## Determination of the biaxial strain in the (0001) plane that gives ZnSnO3 (R32) a prescribed mean nearest-neighbour distance

The question considered here is at which biaxial strain in the (0001) plane the mean nearest-neighbour distance of ZnSnO3 (R32) reaches 2.057 Å, to within 0.002 Å. It is answered by calculations with PBE in VASP. It should be understood that results can be obtained solely at -2.4, -1.2, 0, +1.2 and +2.4 %.

The initial run is made at +2.4 %. It gives 2.080 Å.
At this stage the result is too high. It is known that stretching a crystal usually moves its atoms apart, and the search therefore moves to +1.2 %, where the value is 2.068 Å.
On a linear estimate from the preceding two runs, the target should be met near +0.1 %. The next run is at 0 %, the nearest setting available, and gives 2.056 Å.
This result agrees with the target of 2.057 Å within the tolerance, and the search ends after three runs.

The runs described above are listed below in the order in which they were carried out.

| strain (%) | mean nearest-neighbour distance (Å) |
|---|---|
| 2.4 | 2.080 |
| 1.2 | 2.068 |
| 0 | 2.056 |